We look for the biaxial strain in the (110) plane that gives BaSnO3 (cubic perovskite) an in-plane stress of 2.99 GPa, to within 0.70 GPa. Each run is a PBEsol calculation in SIESTA 5.4.2. We may pick from -2.4, -1.2, +1.2 and +2.4 %. No other setting can be run.

Run one is at -1.2 %. It yields -3.95 GPa.
We know that more stretching needs more tensile stress. The current value is too low. This points to +2.4 % as the next setting. The result is 6.40 GPa.
The linear estimate from the last two runs is +1.2 %. Nearest to that is +1.2 %, which gives 3.48 GPa.
That is close enough to 2.99 GPa. The search stops after three runs.